Let us find, among 10 crystals with the cubic Laves structure, one whose maximum zone-centre phonon frequency without LO shift is 286 cm⁻¹ within 7 cm⁻¹. We calculate the candidates one by one with SevenNet-0 in SevenNet. Here is the volume per atom of each candidate, taken from earlier calculations.

| candidate | volume per atom (Å³) |
|---|---|
| TaFe2 | 13.02 |
| TaCo2 | 12.71 |
| MgZn2 | 16.86 |
| Au2Pb | 22.28 |
| Li2Mg | 19.71 |
| KSn2 | 32.66 |
| KP2 | 19.14 |
| ZrCo2 | 13.85 |
| MgAu2 | 19.73 |
| ZrMn2 | 14.51 |

Among crystals with the cubic Laves structure, a larger volume per atom has mostly gone with a lower maximum zone-centre phonon frequency without LO shift in earlier results, which tells us where to look.

1. The first candidate is KSn2. Its maximum zone-centre phonon frequency without LO shift comes out as 94 cm⁻¹.
2. This is too low, so a crystal with a smaller volume per atom is chosen next: MgAu2, with a volume per atom of 19.73 Å³. It gives 224 cm⁻¹.
3. The last two results define a straight line that meets the target at a volume per atom of around 13.56 Å³. The nearest remaining crystal is ZrCo2 (13.85 Å³), which gives 236 cm⁻¹.
4. Since the result is too low, TaCo2 comes next. Its volume per atom of 12.71 Å³ is smaller. The calculation gives 311 cm⁻¹.
5. Since the result exceeds the target, the next candidate has a larger volume per atom. This is TaFe2 (13.02 Å³), which gives 269 cm⁻¹.

The search ends without finding a suitable crystal. By our rule and the values computed so far, the volume per atom should lie between 12.71 Å³ and 13.02 Å³, yet none of the remaining candidates falls there. The closest result was for TaFe2, which gave 269 cm⁻¹.